The target is a uniaxial stress of 0.9 GPa for Ga3As2P (Cm), with a tolerance of 0.2 GPa. The setting varied is the strain along [001] under uniaxial stress. Each run uses GFN1-xTB in tblite. Calculations are available only at -2.4, -1.2, +1.2 and +2.4 %.

Run 1 is at -2.4 % and gives -1.8 GPa.
A result that is too low calls for a change of setting. The change is chosen because more stretching needs more tensile stress. -1.2 % is taken next. It yields -0.9 GPa.
A linear estimate from the last two runs puts the target near +1.2 %. The closest setting that can be used is +1.2 %. The run there gives 0.9 GPa.
This value is close enough to the target. The search is complete.

The following table repeats the runs from the text. Their order matches the order in which they were made.

| strain (%) | uniaxial stress (GPa) |
|---|---|
| -2.4 | -1.8 |
| -1.2 | -0.9 |
| 1.2 | 0.9 |